Looking among crystals of space group Immm that contain silicon for one with a given bulk modulus

The aim is to find, among 12 crystals of space group Immm that contain silicon, a crystal whose bulk modulus is 140 GPa to within 4 GPa. Each candidate is calculated in turn with PBEsol using the unnamed plane-wave code. For each candidate, the mean nearest-neighbour distance is known from previous calculations and is shown below.

| candidate | mean nearest-neighbour distance (Å) |
|---|---|
| Nb2PtSi2 | 2.472 |
| TiNbSi2 | 2.566 |
| Nb2NiSi2 | 2.408 |
| Zr2AlSi2 | 2.566 |
| NbWSi2 | 2.545 |
| Hf2AlSi2 | 2.546 |
| HfSi2 | 2.676 |
| Mn3Fe6Si2Ge | 2.382 |
| Nb2CoSi2 | 2.395 |
| Si3SnO8 | 1.802 |
| SiGeSn2O8 | 1.863 |
| Ti2SiGeO8 | 1.846 |

The choice of candidates is guided by earlier results for crystals of space group Immm that contain silicon, in which a larger mean nearest-neighbour distance has mostly gone together with a lower bulk modulus.

For the first candidate, TiNbSi2, the calculated bulk modulus is 159 GPa. Being too high, this calls for a candidate with a mean nearest-neighbour distance that is larger. HfSi2, at 2.676 Å, gives 143 GPa. This is the crystal we were looking for, so the search stops here.